## Setting the biaxial strain in the (001) plane to match a wanted volume per atom for BiVO4 (I4_1/amd)

The question here is at which biaxial strain in the (001) plane the volume per atom of BiVO4 (I4_1/amd) reaches 14.36 Å³, within 0.05 Å³. We answer it with PBEsol calculations in VASP. Only the following settings are available for runs: -2.4, -1.2, 0, +1.2 and +2.4 %.

At 0 %, the first calculation comes out at 14.25 Å³. The result so far is too low. Since stretching a crystal usually gives it more volume, the next run moves to +1.2 %, which gives 14.49 Å³. Between 0 % and +1.2 %, two adjacent settings, the result crosses 14.36 Å³, but neither lands within the tolerance. The nearest result is 14.25 Å³, from 0 %. Interpolating linearly between them gives an estimate of about +0.5 %.